Progress on screening crystals that contain zirconium by minimum direct gap

The aim here is to find, among 13 crystals that contain zirconium, one with a minimum direct gap of 1.004 eV to within 0.200 eV. Each candidate gets its own rev-vdW-DF2 calculation in VASP, one after the other. Before these calculations, we relaxed all structures with PBEsol.

Each candidate's mean atomic mass is known in advance, and the list is below.

\begin{tabular}{lrr}
\hline
candidate & structure & mean atomic mass (u) \\
\hline
ZrSi2O6 & C222 & 27 \\
Sr2ZrSnO6 & P4mm & 48 \\
ZrMoO5 & I4mm & 38 \\
Sr2ZrTiO6 & Pmm2 & 41 \\
Sr2ZrSnO6 & Amm2 & 48 \\
ZrHfS4 & P-4m2 & 66 \\
ZrSi2O6 & C2 & 27 \\
ZrSiGeN4 & Cm & 35 \\
ZrSiO4 & C2/m & 31 \\
ZrO2 & P2\_1/c & 41 \\
Sr2ZrSnO6 & I4/m & 48 \\
ZrSiN2O & Cc & 33 \\
ZrTiPb2O6 & Pmm2 & 65 \\
\hline
\end{tabular}

For crystals that contain zirconium, past results suggest that a smaller minimum direct gap usually comes with a higher mean atomic mass. We pick candidates with that in mind.

The first candidate is ZrTiPb2O6, and it gives 2.319 eV.

The result is above the target, so the next pick has a higher mean atomic mass. That is ZrHfS4, with 66 u, and it gives 0.824 eV.

That matches the target of 1.004 eV, so this crystal is our answer and the search is done.